## Screening crystals of space group I4_1/amd for a chosen band gap

Here 10 crystals of space group I4_1/amd are screened for a band gap of 1.9 eV, with a tolerance of 0.2 eV, by calculating one candidate after the other with TPSS in VASP. The mean atomic mass, known beforehand for all candidates, is given in the table below.

```json
[
  {"candidate": "CaMoO4", "mean atomic mass (u)": 33},
  {"candidate": "LaGe2", "mean atomic mass (u)": 95},
  {"candidate": "LiYO2", "mean atomic mass (u)": 32},
  {"candidate": "LiGaO2", "mean atomic mass (u)": 27},
  {"candidate": "LiInO2", "mean atomic mass (u)": 38},
  {"candidate": "Sb", "mean atomic mass (u)": 122},
  {"candidate": "CaCrO4", "mean atomic mass (u)": 26},
  {"candidate": "Sn", "mean atomic mass (u)": 119},
  {"candidate": "LaSi2", "mean atomic mass (u)": 65},
  {"candidate": "LiAlO2", "mean atomic mass (u)": 16}
]
```

In earlier results for crystals of space group I4_1/amd, those with a higher mean atomic mass have mostly had a smaller band gap, and this guides the choice here.

Starting with LaSi2, the calculation gives 0.0 eV. That is too low, so the next candidate should have a mean atomic mass that is lower: LiYO2, with 32 u. It gives 4.4 eV. That is too high, so the next candidate should have a mean atomic mass that is higher: LiInO2, with 38 u. It gives 2.0 eV. This crystal fits the requirement, so no further candidates need to be checked.